The search is for one of 13 crystals of four elements with an effective electron mass of 0.69 mₑ, give or take 0.03 mₑ. Each candidate is calculated in turn with PBE in Quantum ESPRESSO 7.5.

Previous calculations provide a starting point: the minimum direct gap of each candidate, shown here.

\begin{tabular}{lrr}
\hline
candidate & structure & minimum direct gap (eV) \\
\hline
Mg2TiGeO6 & R3 & 3.24 \\
MgMoPb2O6 & Fm-3m & 1.86 \\
Ga2InAsP2 & Imm2 & 0.46 \\
MgZn3Cd2O6 & C222 & 0.55 \\
Tl2SnPbI6 & P4/m & 1.10 \\
KPb2IO6 & Fm-3m & 2.22 \\
Li2CdSiO4 & C222\_1 & 2.91 \\
BeCdSeS & P3m1 & 1.01 \\
Zr2HfTiO8 & C222 & 2.98 \\
Mg8Te3Se4S & P3m1 & 1.54 \\
HfTi2Pb3O9 & P4/mmm & 1.68 \\
KLiCu2Te2 & P-3m1 & 0.75 \\
Zn7Te2Se2S3 & Imm2 & 0.88 \\
\hline
\end{tabular}

For crystals of four elements, earlier results show that minimum direct gap and effective electron mass tend to rise together: a larger minimum direct gap mostly means a larger effective electron mass. We use this to pick the next candidate.

The first candidate is Tl2SnPbI6, with an effective electron mass of 0.16 mₑ.

The result is below the target, so we turn to a crystal with a larger minimum direct gap, namely KPb2IO6 (2.22 eV), which gives 0.40 mₑ.

That falls short of the target, which points to a larger minimum direct gap. The choice is Li2CdSiO4, with a minimum direct gap of 2.91 eV, and it comes out at 0.49 mₑ.

That is too low, so the next pick has a larger minimum direct gap: Mg2TiGeO6, at 3.24 eV. It gives 1.36 mₑ.

The last two results, joined by a straight line, reach the target at a minimum direct gap of about 2.99 eV. Among the remaining crystals, Zr2HfTiO8 is nearest with 2.98 eV, giving 0.92 mₑ.

The trail ends here without a match. The pattern in the data points to a minimum direct gap somewhere between 2.91 eV and 2.98 eV, but no candidate that is still untested lies in that range. Of the crystals we did try, Li2CdSiO4 came nearest, with 0.49 mₑ.